Calculations with r2SCAN+D3(BJ)-ATM in the unnamed plane-wave code are used to find out at which biaxial strain in the (0001) plane the minimum direct gap of CdCN2 (R-3m) equals 2.84 eV, to within 0.01 eV. Runs are available only at the following settings: -1, -0.5, 0, +0.5 and +1 %.

Starting at 0 %, the calculation returns 2.82 eV.

The result lies below the target. With only one run, the direction is not yet known, so the next run is placed at -0.5 %. It gives 2.84 eV. This value matches 2.84 eV within the tolerance, which ends the search.